Calculations with HSE06@PBE, run in GPAW, are used to locate the biaxial strain in the (0001) plane at which the minimum direct gap of BN (P6_3/mmc) comes to 4.731 eV, with a tolerance of 0.010 eV. Geometries were taken from an earlier relaxation with rev-vdW-DF2. Calculations are available at -1, 0, +1 and +2 % and at no other settings.

Starting at -1 % gives a value of 4.896 eV.

Too high a value from the first run, made at the end of the available range, leaves only one direction open. The next run therefore uses +1 % and gives 4.726 eV.

With this result inside the tolerance, the search stops here, having taken two runs.